## Which share of P replaced by As gives ZrP2S6 (P4_2/m) the wanted lattice parameter a

Here is how I found the share of P replaced by As at which ZrP2S6 (P4_2/m) has a lattice parameter a of 7.0031 Å, to within 0.0200 Å. All runs were done with r2SCAN in the unnamed code. The settings open to us are 0, 25, 50, 75 and 100 %, and no other values can be run.

At 100 %, the first calculation came out at 7.1878 Å.

Because the run at the end of the range already gave too high a value, the remaining candidates all lay on one side of it. Of those, 50 % was next, and it gave 6.9974 Å.

Since this lies within the tolerance, the search was complete after two runs.

An interpolation between the runs puts exactly 7.0031 Å at around 51.5 %.